Which of the crystals of two elements has the wanted maximum zone-centre phonon frequency without LO shift

Using PET-MAD-S 1.6 in UPET, candidates from 12 crystals of two elements are calculated one after the other until one has a maximum zone-centre phonon frequency without LO shift within 20.0 cm⁻¹ of 154.8 cm⁻¹.

Mean nearest-neighbour distances for each candidate, from earlier calculations:

| candidate | structure | mean nearest-neighbour distance (Å) |
|---|---|---|
| GeSn | zinc blende | 2.6631 |
| WO2 | rutile | 1.9635 |
| Ge5Pb | P2_1 | 2.5348 |
| Pt2Si3 | P6_3/mmc | 2.4633 |
| SrN2 | I4/mmm | 1.6627 |
| TiRu | CsCl type | 2.6618 |
| TaAl | P4/mmm | 2.8001 |
| GaSb11 | Cm | 2.8489 |
| LaCl3 | P6_3/m | 2.9543 |
| TaW3 | Cmmm | 2.7433 |
| TaNb5 | P2/m | 2.8483 |
| Li2Mg | cubic Laves | 2.9227 |

For crystals of two elements, past results show a larger mean nearest-neighbour distance usually together with a lower maximum zone-centre phonon frequency without LO shift. Candidates are picked accordingly. For TiRu, the first candidate, the calculated maximum zone-centre phonon frequency without LO shift is 218.5 cm⁻¹. The result lies above the target, so the search moves to a larger mean nearest-neighbour distance. TaW3, at 2.7433 Å, gives 189.5 cm⁻¹. The two most recent results, joined by a straight line, point to a mean nearest-neighbour distance of roughly 2.8408 Å. TaNb5, with 2.8483 Å, is the nearest remaining candidate, and its calculation gave 161.2 cm⁻¹. This is the crystal we were looking for, so the search stops here.